Finding the shear strain between [1-100] and [11-20] that gives GaS (P6_3mc) a target mean nearest-neighbour distance

At what shear strain between [1-100] and [11-20] does GaS (P6_3mc) reach a mean nearest-neighbour distance of 2.335 Å, to within 0.001 Å? To find out, we run SevenNet-0+D3(BJ) calculations in SevenNet 0.13.0 at several settings. The set of settings that can be run is fixed to 0, +1.12, +2.25 and +3.38 %.

Our first setting is 0 %, which gives 2.339 Å. With the first run at the end of the range already too high, every remaining candidate lies on one side. The workflow picks +1.12 % and obtains 2.336 Å. This is within the tolerance of the target, so the search stops here.